# SiGeO4 (C222_1) and its volume per atom: a scan of share of Ge replaced by C

To find the share of Ge replaced by C giving SiGeO4 (C222_1) a volume per atom of 12.4 Å³ (tolerance 0.2 Å³), a series of MACE-MPA-0 calculations was carried out in MACE 0.3.16. Results can only be obtained for 0, 25, 50, 75 and 100 %.

A first run at 100 % yields 10.6 Å³. A value below the target from the first run, taken at an end of the range, leaves only one direction open. Next in that direction is 75 %, with a result of 11.9 Å³. The change was in the right direction but insufficient. At 50 %, further along, the result is 12.5 Å³. The result is within the tolerance, and no further runs are needed.